Which of 12 crystals that contain aluminium has an elastic constant C12 of 113.49 GPa, to within 6.00 GPa? To answer this, candidates are calculated one after another with SevenNet-0, using SevenNet.

Earlier calculations provide the volume per atom for every candidate, as set out in the following table.

```
candidate   structure  volume per atom (Å³)
Mn2Al2SiGe     P4/nmm                 14.48
Al3SbAs2         P3m1                 25.53
SrZrAl2O6      P4/mmm                 10.38
ScAlCu2O4       P-3m1                 11.60
NbAlCoIr         P4mm                 13.89
ScAlN2           R-3m                 10.03
NbAlMoC         P-6m2                 14.22
AlCu2Mo         F-43m                 13.51
Hf5Al2C3         R-3m                 16.06
LuAlO3            R3m                 11.43
AlGa4As4N         R3m                 21.38
Th2Al          I4/mcm                 28.21
```

Within crystals that contain aluminium, earlier results suggest that the elastic constant C12 is mostly lower where the volume per atom is larger. The candidates are chosen with this in mind.

The search started from ScAlCu2O4, for which the calculated elastic constant C12 is 76.15 GPa. The result lies below the target. Accordingly, ScAlN2 was selected, whose volume per atom of 10.03 Å³ is smaller. Its calculation yielded 225.20 GPa. Joining the last two results by a straight line gives a volume per atom of about 11.21 Å³ for the target. Among those left, LuAlO3 (11.43 Å³) is nearest, and its result was 129.85 GPa. The search has concluded without a match. On the basis of the results so far and the rule that guided the search, the wanted crystal should have a volume per atom between 11.43 Å³ and 11.60 Å³, but none of the untried candidates falls in that interval. The closest result was that of LuAlO3, at 129.85 GPa.